Choosing the strain along [001] under uniaxial stress that gives GaAlAs2 (P-4m2) a target band gap

At which strain along [001] under uniaxial stress does GaAlAs2 (P-4m2) reach a band gap of 1.485 eV, within 0.005 eV? This is answered with r2SCAN calculations in GPAW 26.7.0. The crystal structures had been relaxed beforehand with a different method, PBEsol. Only the settings -3.6, -2.4, -1.2 and 0 % are available for calculation.

The first run, at 0 %, gives 1.500 eV.

At the starting setting, which lies at one end of the range, the value came out too high. All remaining candidates lie on one side of this setting. Of these, −1.2 % was run next. Its result is 1.487 eV.

This result matches the target of 1.485 eV within the tolerance. The search ends here, after two runs.